# Which pressure sets the lattice parameter a of Ga2InAs3 (Imm2) to a given value

Target: lattice parameter a of Ga2InAs3 (Imm2) equal to 4.065 Å within 0.002 Å, varying pressure. Method LDA, code SIESTA 5.4.2. The setting can only take the values 0, 0.5, 1, 1.5 and 2 GPa.

A first run at 0 GPa yields 4.086 Å. The value so far is too high. Since pressure usually shortens the lattice parameters, the next setting to try is 0.5 GPa, which gives 4.076 Å. A straight line through the last two runs hits the target at about 1.05 GPa. The nearest available setting is 1 GPa, which gives 4.066 Å. That is close enough to 4.065 Å to be within the tolerance, so no further runs are needed.